The aim of this search is to identify, among 12 crystals that contain lithium, one whose elastic constant C11 equals 35.78 GPa to within 8.00 GPa. Each candidate was calculated individually with UPET at the PET-OMat-S level. The following table lists, for each candidate, the mean nearest-neighbour distance established in earlier calculations.

| candidate | structure | mean nearest-neighbour distance (Å) |
|---|---|---|
| Li2Pb | cubic Laves | 2.99 |
| NaLi2As | Heusler | 2.79 |
| LiAlC2O6 | R-3 | 1.45 |
| Li12ReMoN8 | P-4m2 | 1.98 |
| NaLiZr4O8 | F-43m | 2.17 |
| LiCe2ZnIn2 | P-6m2 | 2.89 |
| LiHgB2C2 | P-3m1 | 1.92 |
| Li2InPt | F-43m | 2.76 |
| Li4GaNi5 | P4/m | 2.43 |
| LiIn2Pd | Heusler | 2.87 |
| Li2CdPb | Heusler | 2.97 |
| LiInCuAu | F-43m | 2.75 |

For crystals that contain lithium, earlier calculations indicate that the elastic constant C11 is mostly lower where the mean nearest-neighbour distance is larger. This relation informed the order in which candidates were examined. The first candidate is LiHgB2C2, for which the elastic constant C11 comes out at 476.55 GPa. This is too high, so a crystal with a larger mean nearest-neighbour distance was chosen next: Li2Pb, with a mean nearest-neighbour distance of 2.99 Å. It gives 36.73 GPa. This is the crystal sought, identified after two runs.